The effective hole mass as a search criterion across crystals of four elements

The goal is an effective hole mass of 1.20 mₑ, within 0.06 mₑ. We test 10 crystals of four elements one by one, using PBEsol in Quantum ESPRESSO.

Earlier calculations give the band gap of each candidate:

| candidate | band gap (eV) |
|---|---|
| Al2Ga2SiO8 (C2/m) | 3.37 |
| Ca3Ti2SnO9 (Cmmm) | 2.51 |
| Na6AgAuO2 (Fm-3m) | 0.69 |
| YScAl2N4 (P2/m) | 0.58 |
| Y4MgZnS8 (F-43m) | 1.04 |
| TiSi2SnO8 (I-4m2) | 2.84 |
| LaSc3B4O12 (R32) | 4.41 |
| TlPbBrCl2 (Pmma) | 1.95 |
| MgCdHgS3 (P3m1) | 0.65 |
| Sc3Ga2InN6 (Cm) | 1.21 |

Among crystals of four elements, those with a larger band gap mostly have a larger effective hole mass, according to earlier results. The search uses this trend. The first candidate is MgCdHgS3. Its effective hole mass comes out at 0.25 mₑ. Below the target, the search moves to a larger band gap and takes TlPbBrCl2 (1.95 eV). This gives 0.38 mₑ. Since the value is too low, we try TiSi2SnO8. Its band gap of 2.84 eV is larger. The result is 1.96 mₑ. A linear estimate from the last two results points to a band gap near 2.41 eV. The closest remaining candidate is Ca3Ti2SnO9 (2.51 eV). Its result is 1.20 mₑ. Ca3Ti2SnO9 meets the target of 1.20 mₑ with 1.20 mₑ. This took four runs.